**Matching a required change in volume per atom within a set of bismuth-doped crystals**

The task is to pick out, from 15 bismuth-doped crystals, a crystal whose change in volume per atom is 5.6 % within 0.2 %. Candidates are run one after another with r2SCAN+D3(BJ)-ATM in the unnamed code. Table of distances to the site's neighbours for the candidates, taken from earlier calculations:

```
candidate  crystal structure                      defect  mean distance to neighbours (Å)
InCuTe2                I-42d  Bi-doped, cell of 32 atoms                             2.74
Ca3SiO                  Imma  Bi-doped, cell of 40 atoms                             3.40
HfO2                P4_2/nmc  Bi-doped, cell of 48 atoms                             2.17
TiSe2              CdI2 type  Bi-doped, cell of 27 atoms                             2.95
HgO                     Pnma  Bi-doped, cell of 32 atoms                             2.27
As2Te3                  R-3m  Bi-doped, cell of 35 atoms                             2.94
Cu2GeSe3                Imm2  Bi-doped, cell of 30 atoms                             2.61
TiO2                I4_1/amd  Bi-doped, cell of 30 atoms                             2.15
ZrTiS4                 P-3m1  Bi-doped, cell of 24 atoms                             2.66
ZrGeTe4               Cmc2_1  Bi-doped, cell of 36 atoms                             3.02
Mo2Te3Se                P3m1  Bi-doped, cell of 24 atoms                             2.82
TiTe2              CdI2 type  Bi-doped, cell of 27 atoms                             3.01
ZrSn2SeS5               P3m1  Bi-doped, cell of 36 atoms                             3.02
ZrGeO4                P4/nbm  Bi-doped, cell of 24 atoms                             2.09
CaCu2O3                 Pmmn  Bi-doped, cell of 48 atoms                             2.24
```

Past results for bismuth-doped crystals: where the distance to the site's neighbours is larger, the change in volume per atom is mostly smaller. Choosing candidates on that basis. For Bi-doped Mo2Te3Se, taken first, the calculated change in volume per atom is 1.0 %. Result below target. Next candidate Bi-doped ZrGeO4, whose distance to the site's neighbours of 2.09 Å is smaller. It gives 5.6 %. Bi-doped ZrGeO4 meets the target with 5.6 %, after two runs.